### Adjustment of strain along [0001] under uniaxial stress to obtain a given mean nearest-neighbour distance in GaAgO2 (R-3m)

This section determines the strain along [0001] under uniaxial stress at which the mean nearest-neighbour distance of GaAgO2 (R-3m) reaches 2.0143 Å, within 0.0008 Å. The question is answered by calculations with PBEsol in Quantum ESPRESSO. Results can be obtained at -0.8, 0, +0.8 and +1.6 %, and at no other settings.

The first run, at 0 %, gives 2.0190 Å.
It is known that stretching a crystal usually moves its atoms apart. As the value at this stage is too high, the search proceeds to -0.8 %, which gives 2.0138 Å.
The target is thereby reached within the tolerance, and the search closes after two runs.